### Determination of the biaxial strain in the (001) plane required for a target mean nearest-neighbour distance in Zr2HfTiO8 (C222)

The mean nearest-neighbour distance of Zr2HfTiO8 (C222) was calculated with SIESTA 5.4.2 at the PW91 level for several values of the biaxial strain in the (001) plane, until a value of 2.0306 Å was reached within 0.0005 Å. Runs can be performed only at the settings 0, +1.2, +2.4 and +3.6 %, and no intermediate values are accessible.

The first calculation, performed at 0 %, yielded 2.0245 Å. The value obtained so far was too low. Since stretching a crystal usually moves its atoms apart, the search moved to +2.4 %, which gave 2.0307 Å. The deviation from the target of 2.0306 Å is smaller than the tolerance, and the search was stopped at this point.